At which pressure does the density of states near the Fermi level of KOs2S6 (Fd-3m) come to 0.78 states/eV per atom, within 0.01 states/eV per atom? This was determined from PBE calculations in Quantum ESPRESSO. Within this study, runs can be made at 0, 2, 4 and 8 GPa and at no other setting.

Our initial setting of 0 GPa gives 0.91 states/eV per atom. 4 GPa was tried next, because the first run, made at the end of the range of settings, gave a value that was too high and left candidates on one side only. It gave 0.83 states/eV per atom. Linear estimation from the last two results places the target near 6.5 GPa, so we ran 8 GPa, which yields 0.78 states/eV per atom. No further settings were tried, as this value falls within the tolerance. The search thus required three runs.

The runs described above are listed below in the order in which they were performed.

| pressure (GPa) | DOS within 0.4 eV of the Fermi level (states/eV per atom) |
|---|---|
| 0 | 0.91 |
| 4 | 0.83 |
| 8 | 0.78 |